Adjusting biaxial strain in the (001) plane to reach a chosen volume per atom in AlGaInP3 (Imm2)

Which biaxial strain in the (001) plane brings the volume per atom of AlGaInP3 (Imm2) to 22.29 Å³, within 0.03 Å³? Calculations with PBEsol, done in VASP 6.6.1, settle this. Only the settings 0, +1, +2 and +3 % can be computed.

The search starts at +1 %. The result is 22.08 Å³. Result so far: too low. From physics, stretching a crystal usually gives it more volume. The search therefore continues with +3 %, which gives 22.47 Å³. Drawing a straight line through the last two results points to about +2.1 %. The next run is at +2 %, the nearest possible. It gives 22.28 Å³. This is within the tolerance. The search ends.